### Exercise: adjusting the share of Mg replaced by Cd to set the band gap of MgTe (R3m)

We look for the share of Mg replaced by Cd that brings the band gap of MgTe (R3m) to 2.37 eV, with a tolerance of 0.20 eV, using HSE06 calculations in the unnamed plane-wave code. The runs are restricted to 0, 16.7, 66.7, 83.3 and 100 %, and no other settings can be used.

A first run at 83.3 % yields 1.77 eV. The value is too low. A second run, at 100 %, is needed to see which direction helps, and it gives 1.53 eV. Moving this way made things worse, so the next run is at 66.7 %, on the opposite side. It gives 2.02 eV. The last step went in the right direction but not far enough, so the next run is at 0 %. It gives 3.30 eV. The results at 0 % and 66.7 % bracket the target. A run at 16.7 %, in between, gives 2.83 eV. The target of 2.37 eV lies between the results for 16.7 % and 66.7 %, which are neighbouring settings, but neither result falls within the tolerance. The closer of the two is 66.7 %, with 2.02 eV. A straight line between the two results would reach the target at about 45 %.

All of the runs mentioned in this section are set out in the table below, in order of when they were carried out.

```
share replaced (%)  band gap (eV)
83.3                         1.77
100                          1.53
66.7                         2.02
0                            3.30
16.7                         2.83
```